At which strain along [1-100] under uniaxial stress does the volume per atom of TaN (WC type) reach 11.076 Å³, within 0.007 Å³? We answer this with PBE calculations in SIESTA. The calculations can be set up for the following settings and no others: 0, +0.75, +1.5 and +2.25 %.

The first run, at 0 %, gives 10.926 Å³.

So far the result is too low. We know that stretching a crystal usually gives it more volume. This points to +0.75 % as the next setting, which gives 10.973 Å³.

A straight line through the last two runs reaches the target at about +2.39 %. The nearest available setting is +2.25 %, which gives 11.074 Å³.

This falls within the tolerance. The search is complete after three runs.

All runs from this section are collected in the following table in the order they were carried out.

```
strain (%)  volume per atom (Å³)
0                         10.926
0.75                      10.973
2.25                      11.074
```